**Minimum direct gap screening of crystals of space group Pm**

The task is to find which of 12 crystals of space group Pm has a minimum direct gap of 2.1 eV, within 0.1 eV. We calculate the minimum direct gap one candidate at a time with PBEsol in GPAW. The structures are relaxed with rev-vdW-DF2 first and then used as they are.

Each candidate's mean atomic mass is already known and appears below.

```
candidate,mean atomic mass (u)
GeSnSeS,75.6
Pb4TeSe2S,143.3
Ge2Sn2Te3Se,105.6
Ge3SnSe3S,75.7
Ge7SnSe6S2,72.8
Ge2Sn2TeSe3,93.4
HfPtSe2S2,99.3
Ge4SeS3,58.2
WTeS,114.5
WMoO6,47.0
Ge2BiSb3Te8,124.3
W3MoTe2Se6,114.7
```

Earlier results show a trend within crystals of space group Pm. A higher mean atomic mass mostly comes with a smaller minimum direct gap, which points to the next candidate.

Starting with Ge3SnSe3S, we obtain 0.8 eV. To raise the value, we pick a crystal with a lower mean atomic mass, WMoO6 at 47.0 u. It gives 2.1 eV. That result matches the target within the tolerance, and this crystal is the one the search looks for.